Here we search for the strain along [001] under uniaxial stress that gives Si3Ge2PbC2 (Cmm2) a density of 5.471 g/cm³, within 0.004 g/cm³. Each run is a calculation with PBE in CP2K 2026.2. The available settings are -3, -2, -1 and 0 %, and runs can only be done at these values.

We start at −3 % and get 5.553 g/cm³. The current result is too high. We can use what we know, namely that stretching a crystal usually lowers its density, to pick −1 % as the next setting. It gives 5.501 g/cm³. Following a straight line through the last two runs, the target should be at about +0.2 %. So we try 0 %, the nearest available setting, and get 5.473 g/cm³. That is close enough to the target of 5.471 g/cm³, so the search stops here after three runs.